This section looks for a band gap of 0.800 eV, within 0.060 eV, among 10 crystals that contain zinc. We compute the band gap of each candidate separately, with RPBE+U in VASP. The geometries come from an earlier relaxation with PBE. The table below gives the known mean atomic mass of each candidate.

\begin{tabular}{lrr}
\hline
candidate & structure & mean atomic mass (u) \\
\hline
Cs2ZnMoF6 & Fm-3m & 54 \\
ZnAlTlO4 & R3m & 52 \\
Mg3Zn4CdO8 & Pm & 36 \\
ZnHgO2 & P3m1 & 74 \\
ZnCdO2 & P3m1 & 52 \\
ZnGaTlO4 & R3m & 58 \\
MgZnO2 & P3m1 & 30 \\
ZnSnO2 & P3m1 & 54 \\
Zn3Al2GaTl3O12 & Cm & 54 \\
Zn3AlGa2Tl3O12 & Cm & 56 \\
\hline
\end{tabular}

The choice follows a trend seen in earlier results for crystals that contain zinc. Those with a higher mean atomic mass mostly have a smaller band gap.

Mg3Zn4CdO8 is calculated first. It gives 1.621 eV. This lies above the target. We therefore try ZnAlTlO4, whose mean atomic mass is higher, at 52 u. Its result is 1.044 eV. From the last two results, a linear estimate gives a mean atomic mass of about 59 u. Among the remaining crystals, ZnGaTlO4 is nearest, at 58 u. The calculation gives 0.642 eV. The last two results define a straight line. It meets the target at a mean atomic mass of about 56 u. Zn3AlGa2Tl3O12, at 56 u, is nearest among those left. It yields 0.780 eV. This is the crystal that was sought.